## Control of the share of As replaced by P to set the band gap of Ca3AsN (Pnma)

Objective: the share of As replaced by P at which Ca3AsN (Pnma) has a band gap of 0.976 eV, to within 0.020 eV. Method: rev-vdW-DF2 as implemented in VASP 6.6.1. All structures had been relaxed with PBEsol prior to these calculations. Calculations are available only at the following settings: 0, 25, 50, 75 and 100 %.

The search starts at 75 %, giving 1.059 eV. The value exceeds the target, and the direction of change is not yet known. A run at 25 % gives 0.880 eV.

Taking the last two results as linear gives about 52 % for the target. The nearest available setting is 50 %, with 0.986 eV. This meets the target of 0.976 eV within tolerance, and the search stops.